The aim here is to find the number of layers for which GaTe (P6_3/mmc) has a minimum direct gap of 0.997 eV, within 0.050 eV, using LDA calculations in SIESTA 5.4.2. Relaxation of the crystal structures had been carried out earlier, with PBE+D3(BJ). Runs are limited to 1, 2, 3 and 4 layers, and no intermediate settings are available.

The first run, at 2 layers, gives 1.281 eV. The value exceeds the target. Since one run alone does not indicate the direction, we try 4 layers next and obtain 0.852 eV.

The target lies between the results at 2 layers and 4 layers, so the next run is at 3 layers, between them. It gives 0.998 eV. The deviation from the target is now within the tolerance. In all, three runs were made.